Search over biaxial strain in the (0001) plane for a target in-plane stress in Ga2O3 (R-3c)

The task is to find the biaxial strain in the (0001) plane at which the in-plane stress of Ga2O3 (R-3c) reaches 2.09 GPa, within 0.40 GPa, using PET-OMAD-S calculations in UPET. Runs are possible at -1, -0.5, +0.5 and +1 % only, so the answer has to be one of these settings.

Starting at -0.5 %, the calculation gives -2.23 GPa.

So far the result is too low, and because more stretching needs more tensile stress, the search moves to +0.5 %. There the calculation gives 2.15 GPa.

Here the target of 2.09 GPa is met within the tolerance, after two runs in total.